The maximum zone-centre phonon frequency without LO shift of ScInN2 (R-3m) as a function of biaxial strain in the (0001) plane

To pin down the biaxial strain in the (0001) plane at which ScInN2 (R-3m) had a maximum zone-centre phonon frequency without LO shift of 639.87 cm⁻¹, within 2.00 cm⁻¹, a series of LDA runs was made in SIESTA. Only a fixed set of settings was available for the simulations: -3.6, -2.4, -1.2 and 0 %.

The search began at 0 %, which gave 594.10 cm⁻¹. The first run had used the setting at one end of the range, and its value came out too low. That left only settings on one side, so the next run used −2.4 %, which gave 623.24 cm⁻¹.

Drawing a straight line through the two latest results suggested about −3.8 %. The nearest setting, −3.6 %, gave 638.62 cm⁻¹. This settled it: −3.6 % gave 638.62 cm⁻¹, meeting the target of 639.87 cm⁻¹ after three runs.